At what strain along [1-100] under uniaxial stress does the mean nearest-neighbour distance of W3Mo5N8 (P-3m1) reach 2.1496 Å, to within 0.0010 Å? In this example we answer that question with PET-OMat-S calculations in UPET. We are limited to a fixed set of settings here, namely -3, -2, -1 and 0 %, so no other values can be chosen.

Our first calculation is at 0 %. The result is 2.1631 Å. With the value currently too high, we can use the fact that stretching a crystal usually moves its atoms apart. This points us to −1 %, which gives 2.1560 Å. A straight line through the last two runs reaches the target at about −1.9 %. The nearest setting available is −2 %, which gives 2.1497 Å. We have found it: −2 % gives 2.1497 Å, close enough to 2.1496 Å.